The aim is to find, among 10 crystals with the cubic perovskite structure, one whose bulk modulus comes to 122.2 GPa, within 4.0 GPa. I ran LAK in VASP for one candidate at a time. Here are the candidates with their mean nearest-neighbour distance, as found in earlier calculations:

| candidate | mean nearest-neighbour distance (Å) |
|---|---|
| PbZrO3 | 2.27 |
| SrHfSe3 | 2.83 |
| SrHfS3 | 2.70 |
| SnPbO3 | 2.22 |
| SrHfO3 | 2.23 |
| SrPbO3 | 2.32 |
| SrSnO3 | 2.21 |
| SrTiO3 | 2.13 |
| BaSnO3 | 2.26 |
| SrZrO3 | 2.26 |

I chose candidates using a trend from earlier results for crystals with the cubic perovskite structure. Within this group, a larger mean nearest-neighbour distance is mostly accompanied by a lower bulk modulus. The search began with SrZrO3, which gave a bulk modulus of 163.0 GPa. The result was above the target, so the next run was SrPbO3, with its larger mean nearest-neighbour distance of 2.32 Å. It gave 121.4 GPa. Since this result is within the tolerance, I stopped here. This is the crystal the search was for.